### Ga2O3 (R-3c) and share of Ga replaced by Al: a step-by-step search for a wanted lattice parameter a

This search asks which share of Ga replaced by Al gives Ga2O3 (R-3c) a lattice parameter a of 4.842 Å, with a tolerance of 0.010 Å. The answer comes from a series of calculations with MACE-MPA-0+D3(BJ) in MACE. Only 0, 25, 50, 75 and 100 % are available as settings for the runs, and any answer must be chosen from among them.

A first run at 100 % gives us 4.775 Å. Since the first run sat at the edge of the available settings and its value was too low, all remaining candidates lie on one side. Of these, 50 % comes next, and it gives 4.899 Å. Using a straight line through the last two points, we estimate that the target lies at about 73 %. The run at 75 %, the nearest available setting, yields 4.837 Å. The result lies within the tolerance, which means the search is finished. Reaching 4.842 Å took three runs.